**Selecting among crystals that contain antimony by maximum atomic spin moment**

This memo describes a search among 8 crystals that contain antimony for a crystal whose maximum atomic spin moment is 3.1 μB, within 0.1 μB. Each candidate is calculated in turn with LDA in GPAW 26.7.0. The calculations were performed on crystal structures previously relaxed with PBE.

The table below lists the density of states near the Fermi level of every candidate, taken from earlier calculations.

| candidate | structure | DOS within 0.2 eV of the Fermi level (states/eV per atom) |
|---|---|---|
| Co2Cu2SbAs | P4mm | 0.8 |
| Mn2FeCuSb2 | R3m | 0.5 |
| FeSbAsS | P4/nmm | 0.8 |
| TiMnSb2 | P-3m1 | 0.9 |
| MnSb | NiAs type | 1.2 |
| FePtSb | P-62m | 1.4 |
| Mn2CoCuSb2 | R3m | 0.3 |
| MnPtSb | half-Heusler | 0.3 |

For crystals that contain antimony, earlier results indicate that the maximum atomic spin moment is mostly smaller where the density of states near the Fermi level is higher. The choice of candidates follows this trend. First, FePtSb is calculated, giving 2.4 μB. Since the value is too low, the next choice is TiMnSb2, with a lower density of states near the Fermi level of 0.9 states/eV per atom. The result is 3.1 μB. This crystal meets the requirement, and the search ends here.